Which of the phosphorus-doped crystals has the wanted substitution energy

Goal: a substitution energy of -0.482 eV, within 0.090 eV, among 13 phosphorus-doped crystals. The substitution energy comes from PET-OMat-S+D3(BJ) calculations in UPET, one candidate at a time.

The following table shows the change in volume per atom of the candidates, as obtained in earlier calculations.

| candidate | crystal structure | defect | change in volume (%) |
|---|---|---|---|
| ZrTiSeS3 | P3m1 | P-doped, cell of 24 atoms | -1.149 |
| MoSeS | P6_3mc | P-doped, +1.5% biaxial strain in the (0001) plane, cell of 24 atoms | -0.661 |
| Sb2S3 | C2/m | P-doped, cell of 30 atoms | -2.095 |
| ZrS2 | CdI2 type | P-doped, cell of 27 atoms | -0.154 |
| Mg8SiGe3 | Pm-3m | P-doped, cell of 24 atoms | -1.586 |
| WS2 | P6_3/mmc | P-doped, cell of 24 atoms | -0.354 |
| Zn2TeSe | P2 | P-doped, cell of 24 atoms | -1.194 |
| W2Mo2Se7S | Cm | P-doped, cell of 24 atoms | -0.943 |
| MoSe2 | R3m | P-doped, −0.75% biaxial strain in the (0001) plane, cell of 36 atoms | -0.495 |
| Al2In3As5 | Cm | P-doped, cell of 30 atoms | -0.783 |
| Zr2Hf3Se10 | P-3m1 | P-doped, cell of 45 atoms | -0.640 |
| Ga3InSe3S | P3m1 | P-doped, cell of 32 atoms | -1.027 |
| Al2SeS | P-6m2 | P-doped, cell of 32 atoms | 0.273 |

Earlier results for phosphorus-doped crystals show that those with a larger change in volume per atom mostly have a higher substitution energy. This guides the choice of the next candidate.

P-doped Zr2Hf3Se10 is calculated first and gives 1.885 eV. Since the value is too high, a smaller change in volume per atom is needed. P-doped Mg8SiGe3 has -1.586 % and gives -0.488 eV. So this is the crystal that fits the target of -0.482 eV. The search ends after two runs.